Which of 11 films with (11-20) faces that contain phosphorus has an electron affinity of 3.79 eV, within 0.04 eV? The electron affinity is calculated with PBEsol in Quantum ESPRESSO, one candidate at a time.

The band gap of each candidate is known from earlier calculations and is listed in the following table.

| candidate | crystal structure | film | band gap (eV) |
|---|---|---|---|
| In2SbP(11-20) | R3m | 8.8 Å | 0.91 |
| In4AsP3(11-20) | R3m | 10.5 Å | 0.93 |
| GaIn4As4P(11-20) | R3m | 4.2 Å | 1.55 |
| ZnGaPS(11-20) | R3m | 3.8 Å | 2.46 |
| In3As2P(11-20) | P3m1 | 4.3 Å | 1.59 |
| GaInP2(11-20) | P3m1 | 4.0 Å | 1.84 |
| AlGa4AsP4(11-20) | R3m | 5.8 Å | 0.30 |
| Al2SbP(11-20) | R3m | 10.3 Å | 0.36 |
| Al2GaAsP2(11-20) | P3m1 | 3.9 Å | 1.93 |
| AlGa2AsP2(11-20) | P3m1 | 9.8 Å | 0.78 |
| Al2AsP(11-20) | R3m | 17.7 Å | 0.90 |

Among films with (11-20) faces that contain phosphorus, those with a larger band gap have mostly been found to have a smaller electron affinity. The choice is guided accordingly. The first candidate is Al2AsP(11-20), and its electron affinity comes out as 4.56 eV. The value exceeds the target. Next, Al2GaAsP2(11-20) is chosen for its larger band gap (1.93 eV), and 3.82 eV is obtained. This crystal is accordingly taken as the one that was looked for, and no further crystals are examined.